We search 14 crystals that contain nickel for one with a bulk modulus of 123.14 GPa, allowing 5.00 GPa either way. Each candidate is calculated on its own, with SevenNet-l3i5 in SevenNet 0.13.0. Each candidate's volume per atom is known from earlier calculations, as shown in this table:

| candidate | structure | volume per atom (Å³) |
|---|---|---|
| NiPtAs4 | P2_1/c | 17.4 |
| NiPtSi | P6_3/mmc | 12.8 |
| ZrNiO3 | R3c | 11.7 |
| MnCoNi3Pd3 | P-4m2 | 13.0 |
| InNi4Si | P-6m2 | 12.3 |
| MnCoNiPb | F-43m | 14.3 |
| Al3NiPtRh | P4mm | 13.5 |
| Ni2CuPdSn4 | P2/m | 18.7 |
| NiRuSiGe | P2_1 | 13.1 |
| In2NiPdSn4 | P-3m1 | 24.0 |
| Ni3RuSi4 | Pm | 12.7 |
| Ti2Al5Ni2Rh5 | P4mm | 13.6 |
| BaCoNiAs2 | I-4m2 | 20.3 |
| Ni5Pd2Pt | P4/mmm | 12.8 |

Earlier results tell us something useful about crystals that contain nickel: when the volume per atom is larger, the bulk modulus is mostly lower. This guides which candidate we pick. We start with Ni5Pd2Pt. Its bulk modulus comes out as 186.13 GPa. Since the result is too high, the next candidate should have a larger volume per atom. We take NiPtAs4 (17.4 Å³) and get 126.94 GPa. So this is the crystal we were looking for, and the search stops here after two runs.